## Searching crystals of space group R-3m that contain rhodium for a chosen density

Out of 13 crystals of space group R-3m that contain rhodium, one with a density of 10.89 g/cm³ is sought, within 0.30 g/cm³. Each candidate is calculated in turn with PBEsol in VASP 6.6.1.

The known mean atomic masses of the candidates are listed below.

```
candidate   mean atomic mass (u)
CuRh                        83.2
FeNi2Rh                     69.0
Hf2Al3Rh                    90.1
Zr2AlRh4Sb                  92.9
KRhO2                       43.5
Rh2W2C                     117.1
AlCo2Rh                     61.9
Co3Rh                       69.9
PdRh                       104.7
Rh3Pb2S2                   112.5
Ni4Rh                       67.5
Co2RhIr                    103.2
Al4Ni2Rh                    46.9
```

Among crystals of space group R-3m that contain rhodium, a higher mean atomic mass mostly goes with a higher density, according to earlier results. The search uses this as a guide. First comes Rh2W2C, with a density of 15.14 g/cm³. That is too high, so the next candidate has a lower mean atomic mass: CuRh, with 83.2 u. It gives 10.94 g/cm³. That matches the target of 10.89 g/cm³, so this is the crystal sought. The search stops here.